The question considered here is which pressure gives HfTi4N5 (Immm) a lattice parameter c of 15.2278 Å, to within 0.0070 Å. It is answered with PBE calculations carried out in VASP 6.6.1. The set of settings at which calculations were possible is limited to 0, 2, 4 and 8 GPa.

At 8 GPa, the initial run yields 15.1276 Å.

The search has so far produced a value that is too low. As pressure usually shortens the lattice parameters, the next run is made at 2 GPa, which returns 15.2323 Å. The result is therefore within the tolerance, and the search concludes.